To find the share of F replaced by H that gives Cs2MnF6 (Fm-3m) a density of 3.37 g/cm³ (within 0.05 g/cm³), we ran a series of PBEsol calculations in VASP 6.6.1. Only the settings 0, 16.7, 50, 83.3 and 100 % can be used here, so any value in between has to be judged from these runs.

Starting at 0 %, we obtain 4.14 g/cm³. Starting from an extreme setting, the first result was too high. Settings on that side are exhausted by definition, so we move inward to 16.7 %. The result there is 4.03 g/cm³. Right direction, not far enough. At 83.3 %, further along, we get 3.39 g/cm³. That meets the target within the tolerance, which ends the search after three runs.